Selection of a crystal by band gap from crystals of space group C222

Among 8 crystals of space group C222, a crystal with a band gap of 5.151 eV, within 0.200 eV, was sought. Candidates were calculated one after another with LDA in CP2K. The known values of mean atomic mass for the candidates were:

```
candidate     mean atomic mass (u)
ZrTi3Si8                      38.3
Al5InAs6                      58.3
In6SbAsP4                     84.1
Al5InSb6                      81.7
Y2Sc5AlN8                     33.9
ZrSi2O6                       27.0
AlGaIn4As2P4                  69.1
Si2GeO6                       25.0
```

The choice of candidates followed earlier results for crystals of space group C222, in which a higher mean atomic mass mostly came with a smaller band gap.

First, ZrTi3Si8 was calculated, giving 0.000 eV.

Since the value was below the target, the search moved to a lower mean atomic mass with Si2GeO6, at 25.0 u, which gave 5.222 eV.

With this result, the crystal that had been sought was found after two runs.